The question is which of 8 crystals of space group R3m has a Young's modulus of 91.39 GPa, within 3.00 GPa. The Young's modulus was calculated for one candidate at a time, with r2SCAN+rVV10 in the unnamed plane-wave code. From earlier calculations, the mean nearest-neighbour distance is already available for all candidates:

```
candidate    mean nearest-neighbour distance (Å)
ZrTiSnPbO6                                2.0289
GeTe                                      2.8141
Cs2TiBr3Cl3                               2.7011
AlInBiAs                                  2.5703
BP                                        1.8489
ReTeS                                     2.4938
GePbSe2                                   2.6848
AlGaSbAs                                  2.5029
```

For crystals of space group R3m, previous results indicate that the mean nearest-neighbour distance and the Young's modulus tend to move in opposite directions: where the mean nearest-neighbour distance is larger, the Young's modulus is mostly lower. This informs the order of candidates.

1. The calculation for Cs2TiBr3Cl3, the first candidate, gives 21.17 GPa.
2. Too low, so ZrTiSnPbO6 was next, as its mean nearest-neighbour distance of 2.0289 Å is smaller. The result was 128.04 GPa.
3. Since the result is above the target, I chose a crystal with a larger mean nearest-neighbour distance, namely AlGaSbAs (2.5029 Å), which gave 97.79 GPa.
4. Draw a straight line through the last two points. It reaches the target at a mean nearest-neighbour distance of roughly 2.6032 Å. AlInBiAs, at 2.5703 Å, is the closest match left. It gives 66.34 GPa.

I have to report that the search did not turn up the crystal. From the data collected so far, and following the selection rule, its mean nearest-neighbour distance ought to lie between 2.5029 Å and 2.5703 Å. No candidate that has not yet been tried sits in that window. For reference, the closest result was 97.79 GPa for AlGaSbAs.